## Finding the share of Cl replaced by Te at which BeCl2 (Ibam) reaches a target maximum gap near the Fermi level

The aim here is to find the share of Cl replaced by Te at which the maximum gap near the Fermi level of BeCl2 (Ibam) equals 3.473 eV to within 0.060 eV. The calculations use rev-vdW-DF2 as implemented in VASP 6.6.1. Calculations are available only at 0, 5, 12.5 and 25 %.

The first run, at 0 %, gives 6.343 eV. A value that is too high at the extreme setting of the range leaves only one direction open. The search continued with 12.5 % and obtained 3.655 eV. The result approached the target but did not reach it. A further step to 25 % gives 3.502 eV. This satisfies the tolerance around the target 3.473 eV, and the search concludes after three runs.